Aim: a crystal among 11 crystals of space group P-4m2 with a mean nearest-neighbour distance of 2.719 Å, within 0.030 Å. Method: r2SCAN+SOC in the unnamed code, one candidate at a time. Known beforehand is the mean atomic mass of each candidate, as listed here:

```
candidate,mean atomic mass (u)
Sc3AgAs2Se2,68.82
ZnCdTe2,108.25
Al3AgAs2Se2,62.08
ZnSnSb2,106.90
HgPbS2,117.98
Hf3TiO8,59.28
YTaO4,55.64
RhIrMo6,108.85
Ti2PdPtGe2,90.42
Hf3GeO8,61.34
ZrHfO4,55.62
```

In earlier results for crystals of space group P-4m2, the ones with a higher mean atomic mass have mostly shown a larger mean nearest-neighbour distance. This guides which candidate I try next.

For the first candidate, YTaO4, the result is 2.096 Å. The value is below the target. I move to ZnCdTe2, whose mean atomic mass is higher (108.25 u), and obtain 2.708 Å. The result is close enough to 2.719 Å, so this crystal is my answer.